### Setting the biaxial strain in the (001) plane so that OsO2 (rutile) has the required maximum zone-centre phonon frequency without LO shift

Task: determine the biaxial strain in the (001) plane for which the maximum zone-centre phonon frequency without LO shift of OsO2 (rutile) equals 683 cm⁻¹ to within 5 cm⁻¹, using r2SCAN calculations in the unnamed plane-wave code. Restrict the search to 0, +1, +2 and +3 %, since these are the only settings at which runs can be carried out.

At 0 % the result is 727 cm⁻¹. The first run, at the outermost setting, gave a value that is too high. With that, the search can only move in one direction. Next comes +2 %, with a result of 673 cm⁻¹. With the target between the values at 0 % and +2 %, we take +1 % and find 699 cm⁻¹. The search ends without a match. Settings +1 % and +2 % sit next to each other and bracket 683 cm⁻¹, but both miss the tolerance. Of the two, +2 % comes closest with 673 cm⁻¹. Interpolating linearly gives an estimate of about +1.6 % for the target.